This search goes through 10 crystals of two elements looking for a band gap of 2.74 eV within 0.20 eV. The band gap of each candidate comes from a separate r2SCAN50 calculation in the unnamed plane-wave code. The following table gives the mean atomic mass of each candidate, known before the search starts.

| candidate | mean atomic mass (u) |
|---|---|
| ZnS (zinc blende) | 48.72 |
| CaS (rock salt) | 36.07 |
| ZnSe (zinc blende) | 72.18 |
| CrBr2 (C2/m) | 70.60 |
| MgI2 (CdI2 type) | 92.70 |
| TlCl (CsCl type) | 119.91 |
| KBr (rock salt) | 59.50 |
| InAs (zinc blende) | 94.87 |
| PbS (rock salt) | 119.63 |
| NaCl (rock salt) | 29.22 |

For crystals of two elements, earlier calculations suggest that as mean atomic mass rises, band gap tends to fall. The choice of the next candidate follows this trend. Our first calculation is for ZnSe, with a result of 5.07 eV. Too high, so we pick a candidate with a higher mean atomic mass. InAs has 94.87 u and gives 2.68 eV. This is the crystal we were looking for, and the search ends here.